The question was at which biaxial strain in the (001) plane the minimum direct gap of NbCoSn (half-Heusler) would reach 1.511 eV, within 0.007 eV. Calculations with G0W0@PBE in VASP 6.6.1 were used to answer it. The atomic positions and cells had been relaxed with PBEsol before the present calculations were made. No settings other than -1.5, -0.75, 0, +0.75 and +1.5 % could be used for the runs.

The first run, at 0 %, gave 1.609 eV. The value was too high. Since one run alone did not indicate the direction, a second one followed at -1.5 %, giving 1.651 eV. The value had moved away from the target, so the next run went the other way, to +0.75 %, and gave 1.575 eV. The previous step had fallen short of the target while going in the right direction, so +1.5 % was taken next. It gave 1.515 eV. This result met the target of 1.511 eV within the tolerance, which ended the search after four runs.